Which of 9 crystals of space group I-42m has an effective hole mass of 0.279 mₑ, within 0.040 mₑ? The effective hole mass is calculated with PBEsol in Quantum ESPRESSO, one candidate at a time. Earlier calculations give the band gap for every candidate. The values are as follows.

```
candidate,band gap (eV)
Al2GaBN4,3.0
CaCu2SiTe4,0.8
KScZr2O6,3.1
Li2ZnSnS4,1.7
CdCu2SiTe4,0.4
KScTi2O6,2.1
K2CaSiO4,3.4
KScHf2O6,3.2
KLaZr2O6,3.7
```

In earlier results for crystals of space group I-42m, the band gap and the effective hole mass mostly rise together: a larger band gap comes with a larger effective hole mass. The search uses this.

The search starts with KLaZr2O6, which gives 1.291 mₑ. This is too high, so a crystal with a smaller band gap is next: KScTi2O6, with 2.1 eV. It gives 1.047 mₑ. To bring the value down, a candidate with a smaller band gap is taken: CaCu2SiTe4, at 0.8 eV. The result is 0.457 mₑ. A straight line through the last two results puts the target at a band gap of about 0.4 eV. Of the remaining candidates, CdCu2SiTe4 is nearest, with 0.4 eV. It gives 0.121 mₑ. The search yields no result. By the rule of the search and the values obtained so far, the required band gap is between 0.4 eV and 0.8 eV. The candidates not yet tried all fall outside this range. The closest value, 0.121 mₑ, belongs to CdCu2SiTe4.